Finding the pressure that gives Ge5Sn (Cm) a chosen lattice parameter c

The aim is to find the pressure at which Ge5Sn (Cm) has a lattice parameter c of 9.75 Å, within 0.01 Å. The runs use PET-MAD-S 1.6 in UPET 0.3.1. Runs can be made at 0, 0.5, 1, 1.5 and 2 GPa only.

The first run is made at 0 GPa. The result is 9.86 Å. So far the value was too high. The search moved to 1 GPa because pressure usually shortens the lattice parameters. This run gave 9.80 Å. The last two runs define a straight line. It meets the target at about 1.83 GPa. The next run is at 2 GPa, the nearest setting. The result is 9.75 Å. The value is within the tolerance of the target, so the search stopped.

A full list of the runs follows. The table keeps the order in which they were made.

```
pressure (GPa)  c (Å)
0                9.86
1                9.80
2                9.75
```